We want to find the biaxial strain in its plane that brings the electron affinity of SiP (single layer) to 4.039 eV, give or take 0.004 eV, using PBEsol in CP2K 2026.2. Structural relaxation was done in a separate step with r2SCAN, ahead of these calculations. Runs can be done at -2, -1, 0, +1 and +2 %, but not at any setting in between or beyond.

We start at 0 % and get 4.107 eV. We are above the target, and with only one run we cannot say which way to go. Trying -1 % gives 4.051 eV. The last step went the right way but not far enough, so the next run is at -2 %, further on. It gives 4.040 eV. That meets the target of 4.039 eV. The search is complete after three runs.